Target: a net spin moment per atom of 0.93 μB, within 0.04 μB. Candidates: 10 crystals of space group F-43m. Method: PBEsol in GPAW, one candidate per run. The table lists the mean nearest-neighbour distance for each candidate, taken from earlier calculations.

```
candidate,mean nearest-neighbour distance (Å)
CaTiCuH6,1.8541
MnFeCoGe,2.4446
Mn2FePt,2.5404
CaFePbBiO6,2.0958
SrTiCuH6,1.8998
CaHfFe4,2.6057
TaNbCo4,2.4850
NbNi4Sn,2.5149
MnNiRuGe,2.5393
CsRbMnF6,2.1062
```

In earlier results for crystals of space group F-43m, those with a larger mean nearest-neighbour distance mostly have a larger net spin moment per atom. The choice of candidate follows this trend. The search starts with CaFePbBiO6, which gives 0.29 μB. A larger mean nearest-neighbour distance should raise the result, so TaNbCo4 (2.4850 Å) follows and gives 0.12 μB. The value of TaNbCo4 went the wrong way, so the mean nearest-neighbour distance does not settle the result on its own. The search continues. Since the result lies below the target, CaHfFe4 comes next, with a larger mean nearest-neighbour distance of 2.6057 Å. Its value is 0.91 μB. That matches the target of 0.93 μB, so this is the crystal sought. The search ends after three runs.